The aim is to find the pressure at which the maximum zone-centre phonon frequency without LO shift of Zn2Cd4TeS5 (P3m1) reaches 324 cm⁻¹, to within 1 cm⁻¹. This is answered with PBE calculations in the unnamed plane-wave code. It should be borne in mind that the workflow permits runs at 0, 0.5, 1 and 2 GPa alone.

Starting at 0 GPa yields 310 cm⁻¹.
The first run was made at one end of the range of settings, and its value came out too low. Only settings on one side of it therefore remain, so 0.5 GPa was run next, giving 314 cm⁻¹.
A straight line through the last two runs reaches the target at about 1.75 GPa. The nearest available setting is 2 GPa, which gives 324 cm⁻¹.
With this the target of 324 cm⁻¹ is met to within tolerance, and no further runs are needed.

The table below gives each of the runs described above, in the order in which they were completed.

\begin{tabular}{lr}
\hline
pressure (GPa) & max. phonon at Γ, no LO shift (cm⁻¹) \\
\hline
0 & 310 \\
0.5 & 314 \\
2 & 324 \\
\hline
\end{tabular}